This search goes through 10 crystals of three elements to find a maximum zone-centre phonon frequency without LO shift of 171 cm⁻¹ within 20 cm⁻¹. The calculations use PET-OMat-S in UPET, one candidate at a time. The table below gives the bulk modulus of each candidate. All values come from earlier calculations.

| candidate | bulk modulus (GPa) |
|---|---|
| NbV2C (Cmcm) | 247.37 |
| SiGe2Pb (Cm) | 48.88 |
| TiCo2Hg (Heusler) | 154.85 |
| Mn2Fe5Ni (Amm2) | 162.66 |
| Zn2CdTe3 (Cm) | 39.13 |
| NiAuSn (I4/mmm) | 102.54 |
| CdAuSn2 (P-3m1) | 40.90 |
| Y5Ga2N7 (R3m) | 112.39 |
| Pt2NCl (P-4m2) | 120.85 |
| Co3PdSi4 (R3) | 199.24 |

Among crystals of three elements, a higher bulk modulus mostly goes with a higher maximum zone-centre phonon frequency without LO shift. This is known from earlier results. We use it to choose the next candidate. The first candidate is SiGe2Pb, with a maximum zone-centre phonon frequency without LO shift of 411 cm⁻¹. The result is above the target. A lower bulk modulus is chosen next: Zn2CdTe3, with 39.13 GPa, which gives 174 cm⁻¹. The crystal therefore meets the target. No further candidates were examined.